Choosing the share of Se replaced by S that gives SiGeSn2Se8 (single layer) a wanted lattice parameter a

Here the task is to find which share of Se replaced by S gives SiGeSn2Se8 (single layer) a lattice parameter a of 7.2867 Å, within 0.0200 Å, and PBEsol+D3(BJ) calculations in SIESTA do the work. Keep in mind, though, that runs are possible at 0, 25, 50, 75 and 100 % and nowhere in between.

Our opening run at 25 % yields 7.2519 Å. Too low, but one run alone doesn't show the direction, so we try 0 % next and get 7.3366 Å. What we end up with is a target, 7.2867 Å, caught between 0 % and 25 %, two adjacent settings whose results both miss it by more than the tolerance. Of the two, 25 % comes closer, giving 7.2519 Å, and a linear estimate between them places the target at about 15 %.